This run series determines the biaxial strain in the (001) plane at which the density of states near the Fermi level of Si3Ge3Sn4 (Imm2) reaches 0.080 states/eV per atom, within 0.004 states/eV per atom. Each run is a PBEsol calculation in VASP. Only the settings -4.5, -3, -1.5 and 0 % are available for runs.

The first run is at 0 %. It gives 0.068 states/eV per atom. With −1.5 %, the second run gives 0.079 states/eV per atom. It is chosen because the first run, made at the end of the range, gave a value that is too low. Only one side of the range was left to search. The result 0.079 states/eV per atom at −1.5 % meets the target. In total, two runs were made.